At which pressure does the transverse speed of sound of Au (fcc) reach 1.164 km/s, within 0.005 km/s? PBEsol calculations in Quantum ESPRESSO answer this. Only 0, 1.5, 3, 4.5 and 6 GPa are available as settings for the runs.

The first run, at 0 GPa, gives 1.132 km/s. The first run uses the extreme setting and gives a value that is too low. Only settings on one side remain, so the search moves to 3 GPa, which gives 1.188 km/s. The linear estimate from the last two runs points to about 1.7 GPa. We run at 1.5 GPa, the closest available setting, and obtain 1.161 km/s. This matches the target 1.164 km/s within the tolerance, so no further run is needed. The search uses three runs.